Search over share of I replaced by H for NaI (rock salt). Target density: 2.13 g/cm³ ± 0.10 g/cm³. Method MS2, program GPAW. Runs are possible only at 0, 25, 50, 75 and 100 %.

Starting at 0 %: 3.72 g/cm³. Run one sat at the edge of the available settings and came out too high. With one side left to search, 50 % is next. Result: 2.65 g/cm³. A straight line through the last two runs reaches the target near 74 %. Nearest available setting 75 % gives 2.06 g/cm³. This is within tolerance of the target, so the search ends.